## Te (Pm-3m): solving for the share of Te replaced by Se at a given density

We want the share of Te replaced by Se at which Te (Pm-3m) has a density of 6.431 g/cm³, to within 0.030 g/cm³. The runs use PET-OMat-S in UPET. The available settings are 0, 37.5, 50, 75 and 100 %. There are no runs at any other setting.

The first calculation, at 37.5 %, yields 6.289 g/cm³. Too low, and one run alone gives no direction. At 50 % the result is 6.178 g/cm³. Moving that way made it worse, so 0 % next, on the other side. Result: 6.449 g/cm³. That meets the target of 6.431 g/cm³ within the tolerance, which ends the search.

Here are all the runs from above, in the order they were done.

| share replaced (%) | density (g/cm³) |
|---|---|
| 37.5 | 6.289 |
| 50 | 6.178 |
| 0 | 6.449 |